The target is a volume per atom of 31.168 Å³ for Zn3CdTe4 (P3m1), within 0.010 Å³. The corresponding strain along [0001] under uniaxial stress is located by a sequence of PBE calculations in GPAW. Calculations can be carried out only at 0, +0.5, +1 and +1.5 %.

At +0.5 %, the first calculation yields 31.000 Å³. The current value is too low. It is known that stretching a crystal usually gives it more volume. The search therefore moves to +1 %, which yields 31.083 Å³. The straight line through the two most recent results meets the target at roughly +1.51 %. At +1.5 %, the nearest setting that can be used, the calculation gives 31.166 Å³. Since this is within the tolerance, the search terminates here, having required three runs.